**Selecting one of the films that contain tin by its surface energy**

Among 10 films that contain tin, I looked for one with a surface energy of 0.90 J/m² within 0.03 J/m², calculating the surface energy with SevenNet-0+D3(BJ) in SevenNet for one candidate at a time. Earlier calculations provide the mean nearest-neighbour distance for each of the candidates. These values are collected in the table below.

| candidate | crystal structure | film | mean nearest-neighbour distance (Å) |
|---|---|---|---|
| Sr2TiSnO6(100) | I4/m | 5.6 Å | 2.02 |
| HfSnO4(010) | P2_1/m | 3.5 Å | 2.00 |
| SnSiO4(010) | Cmmm | 9.7 Å | 1.86 |
| SnS2(110) | Pa-3 | 6.8 Å | 2.41 |
| MgSnO3(11-20) | R-3 | 5.3 Å | 2.01 |
| SrSnN2(100) | P4/nmm | 6.0 Å | 2.19 |
| MgSnN2(11-20) | P3m1 | 8.6 Å | 2.03 |
| Sr2HfSnO6(100) | I4/m | 11.5 Å | 2.13 |
| MgSnP2(110) | I-42d | 4.2 Å | 2.46 |
| GeSnO4(010) | P2_1/c | 9.3 Å | 1.91 |

Earlier results for films that contain tin show that those with a larger mean nearest-neighbour distance mostly have a lower surface energy. I used this trend to guide the choice of candidates.

I started the search with SnS2(110), whose surface energy came out as 0.18 J/m². With the result too low, I selected MgSnN2(11-20), which has a smaller mean nearest-neighbour distance of 2.03 Å. It yielded 1.47 J/m². Drawing a straight line through the two most recent points, I expect the target at a mean nearest-neighbour distance of roughly 2.20 Å. I therefore calculated SrSnN2(100), whose mean nearest-neighbour distance of 2.19 Å is the closest left, and obtained 1.08 J/m². The search did not yield a crystal with the target value of 0.90 J/m². From the trend in my results and the rule I followed, the mean nearest-neighbour distance of such a crystal should lie between 2.19 Å and 2.41 Å, but no candidate that I have not yet computed falls there. The closest was SrSnN2(100), with 1.08 J/m².